I wanted to find the strain along [001] under uniaxial stress at which TiAl8CuRh2 (Cmmm) has a mean nearest-neighbour distance of 2.596 Å, give or take 0.002 Å, and used PBE in VASP to get there. I can only run the calculations at -1.5, 0, +1.5 and +3 %, so the answer has to come from one of those settings.

At 0 % the first calculation gives 2.584 Å. So far the value is too low. We know that stretching a crystal usually moves its atoms apart, so the next setting I tried was +3 %. It gave 2.606 Å. Fitting a straight line to the last two points puts the target near +1.6 %, so I ran the closest available setting, +1.5 %, and got 2.597 Å. That is within the tolerance, so I stopped there.

For reference, this is the full list of runs, in the order they were done.

| strain (%) | mean nearest-neighbour distance (Å) |
|---|---|
| 0 | 2.584 |
| 3 | 2.606 |
| 1.5 | 2.597 |